**Finding the strain along [0001] under uniaxial stress that brings AlGaCu2O4 (P-3m1) to a chosen band gap**

At which strain along [0001] under uniaxial stress does the band gap of AlGaCu2O4 (P-3m1) reach 1.27 eV, within 0.01 eV? Calculations with PBEsol in Quantum ESPRESSO answer this. Only the settings -1, 0, +1 and +2 % are available for calculation.

We start at 0 % and obtain 1.35 eV.

This exceeds the target. A second setting, +2 %, tells us more: it gives 1.20 eV.

A linear estimate from the last two results points to about +1.1 %. We run the closest setting, +1 %, and get 1.28 eV.

This result lies close enough to the target of 1.27 eV, and the search ends after three runs.